**Selection of a crystal by effective electron mass from crystals that contain phosphorus**

Which of 10 crystals that contain phosphorus has an effective electron mass of 0.28 mₑ, within 0.01 mₑ? The effective electron mass is calculated with PBE in Quantum ESPRESSO, one candidate at a time.

The table lists the minimum direct gap of every candidate, taken from earlier calculations.

| candidate | minimum direct gap (eV) |
|---|---|
| CaLi2MgP2O8 (P-3) | 5.66 |
| Al3In2As3P2 (R3m) | 0.73 |
| AlIn5P6 (Pm) | 0.74 |
| Ga3PO7 (R3m) | 3.14 |
| Al2Ga5As5P2 (R3m) | 0.67 |
| BaIn2SbP (P6_3mc) | 0.41 |
| Al3AsP2 (P3m1) | 2.30 |
| Ga5SbP4 (Imm2) | 0.49 |
| In3BP4 (P-43m) | 0.83 |
| Ga2B3PN4 (Imm2) | 1.01 |

The search is guided by earlier results for crystals that contain phosphorus, in which a larger minimum direct gap mostly came with a larger effective electron mass.

1. First, AlIn5P6 is calculated. Result: 0.07 mₑ.
2. Too low. A crystal with a larger minimum direct gap is chosen, Ga3PO7 (3.14 eV), and gives 0.33 mₑ.
3. Fitting a straight line to the last two points places the target near a minimum direct gap of 2.68 eV. Al3AsP2, with 2.30 eV, is nearest among those left and yields 0.33 mₑ.
4. Since the value is above the target, the search moves to a smaller minimum direct gap. Ga2B3PN4, at 1.01 eV, yields 0.41 mₑ.
5. The result for Ga2B3PN4 runs against the expected trend. The minimum direct gap does not fully determine the outcome. Further candidates follow. Since the value is above the target, the search moves to a smaller minimum direct gap. In3BP4, at 0.83 eV, yields 0.28 mₑ.

With this result inside the tolerance, the crystal is identified and the search is complete after five runs.